Screening of crystals of space group R3m for a target minimum direct gap

To identify a crystal with a minimum direct gap of 1.5 eV (tolerance 0.1 eV) among 8 crystals of space group R3m, RPBE calculations were run in SIESTA 5.4.2 for one candidate at a time. Earlier calculations had given the volume per atom of every candidate. These values are collected in the following table.

| candidate | volume per atom (Å³) |
|---|---|
| BaPbSO | 26.02 |
| GaAlAs2 | 24.61 |
| Mg5TeSe2S2 | 28.19 |
| GaAlN2 | 11.44 |
| CsLaNF | 24.17 |
| GaIn3P4 | 26.13 |
| ScAlN2 | 12.84 |
| GaAlP2 | 21.50 |

For crystals of space group R3m, previous results indicated that a larger volume per atom was mostly accompanied by a smaller minimum direct gap. This trend was used to choose the next candidate.

1. A first calculation for BaPbSO yielded a minimum direct gap of 2.0 eV.
2. Since the value exceeded the target, the next candidate had a larger volume per atom. This was Mg5TeSe2S2 (28.19 Å³), which gave 1.5 eV.

This crystal was therefore the one sought, and the search ended.